# A target minimum direct gap sought across crystals of space group R3m

This entry documents a search among 9 crystals of space group R3m for a minimum direct gap of 1.13 eV (tolerance 0.02 eV), evaluating candidates individually with HSE03 in VASP. The crystal structures were relaxed beforehand with PBE+D3(BJ).

Listed below is the mean atomic mass of each candidate, which is known beforehand.

| candidate | mean atomic mass (u) |
|---|---|
| Sb2Te2S | 106 |
| BiSbTe3 | 143 |
| Ga2TeSe | 87 |
| GaInSeS | 74 |
| AlSbTeSe2 | 87 |
| ZnPbSe2 | 108 |
| BiSbTeSe2 | 123 |
| Bi2Sb2Se3S3 | 99 |
| In2TeSe | 109 |

Among crystals of space group R3m, a higher mean atomic mass has mostly gone with a smaller minimum direct gap in earlier results, and the search uses this as a guide.

ZnPbSe2 is taken first. Its minimum direct gap comes out as 1.04 eV.

This result is too low. A crystal with a lower mean atomic mass is therefore next. This is Bi2Sb2Se3S3, with a mean atomic mass of 99 u. It gives 0.60 eV.

Contrary to the tendency assumed, Bi2Sb2Se3S3 gives a result further from the target. Other factors besides the mean atomic mass evidently play a part. Since the result is below target, GaInSeS is chosen for its lower mean atomic mass of 74 u. It gives 1.13 eV.

As the result falls within the tolerance, this crystal is the one the search was for.